Target mean nearest-neighbour distance of GaBN2 (P-4m2): scan over strain along [110] under uniaxial stress

We searched for the strain along [110] under uniaxial stress that brought the mean nearest-neighbour distance of GaBN2 (P-4m2) to 1.7086 Å, within 0.0004 Å, using PBEsol calculations in VASP. Runs were limited to -1, 0, +1 and +2 %, and the answer was sought among these settings only.

Starting at 0 %, the calculation returned 1.7030 Å. Because stretching a crystal usually moves its atoms apart, a value that was too low pointed towards +2 %. The run at +2 % gave 1.7089 Å.

This was within the tolerance, and the search ended there. From interpolation between the runs, the setting for exactly 1.7086 Å was estimated at about +1.90 %.